We sought the biaxial strain in the (001) plane at which the density of Cu3Ag3Sn2 (Amm2) reaches 9.68 g/cm³ to within 0.01 g/cm³, using PBEsol calculations in GPAW. Runs are available at -1.6, -0.8, 0, +0.8 and +1.6 % and at no other settings.

We began at +1.6 %, which yielded 9.53 g/cm³. It is known that stretching a crystal usually lowers its density. With the current value too low, the search moved to 0 %, where the result was 9.63 g/cm³. A straight line through the last two points reaches the target at about -0.80 %. The nearest available setting is -0.8 %, which gave 9.69 g/cm³. With this value inside the tolerance, the search was concluded.